Target: minimum direct gap of LiI (rock salt) equal to 7.197 eV, within 0.020 eV. The pressure needed is found from GLLB-SC calculations in GPAW. The crystal structures had been relaxed beforehand with r2SCAN. No settings other than 0, 0.5, 1 and 2 GPa can be run.

The search begins at 0 GPa, which gives 7.054 eV. 0.5 GPa was chosen next, because the first run, made at one end of the range, had given a value that was too low and left settings on only one side. It gave 7.190 eV. This is within the tolerance, and the search ends.